Which pressure gives Nb2W2Se7S (P3m1) a lattice parameter a of 3.313 Å, within 0.004 Å? We find out by calculation with r2SCAN+D3(BJ) in the unnamed plane-wave code. Only the settings 0, 2, 4 and 8 GPa are open to us.

The starting point is 0 GPa. There the value is 3.357 Å. At this point the value is too high. A known fact helps here: pressure usually shortens the lattice parameters. It points the search toward 2 GPa. The value for 2 GPa is 3.334 Å. By a linear estimate, the target lies at about 3.8 GPa. The nearest setting available is 4 GPa, which yields 3.313 Å. The target was 3.313 Å. This result lies within the tolerance, so we stop after three runs.